### Screening crystals that contain indium for a target minimum optical phonon frequency

The aim is to find, among 10 crystals that contain indium, one with a minimum optical phonon frequency of 42.27 cm⁻¹ within 2.00 cm⁻¹. Candidates are calculated one by one using PET-OMat-S in UPET. The bulk modulus of each candidate is known from earlier calculations and is listed below.

```
candidate   structure  bulk modulus (GPa)
Sc2AlIn2N5        R3m                 187
InNi9Sn2        P-6m2                 121
AlGa2InSb4         Pm                  42
YSc2In2N5        I4mm                 164
Cr4GaIn        P4/nmm                 117
Sc3In2N5       I4/mmm                 180
In2AsP          I-42d                  53
Al4InSb5         Imm2                  45
La3InSi         Pm-3m                  33
AlInSbP          Pmm2                  53
```

Earlier results for crystals that contain indium show that those with a higher bulk modulus mostly have a higher minimum optical phonon frequency, and this guides the choice of the next candidate.

We begin with AlGa2InSb4, which gives 30.67 cm⁻¹.

As the value falls short of the target, a crystal with a higher bulk modulus is chosen next. This is In2AsP, at 53 GPa, and the result is 58.09 cm⁻¹.

From the last two results, a linear estimate places the target at about 47 GPa in bulk modulus. Among those left, Al4InSb5 is nearest, with 45 GPa, and returns 40.93 cm⁻¹.

This is the crystal the search was looking for, so it ends here.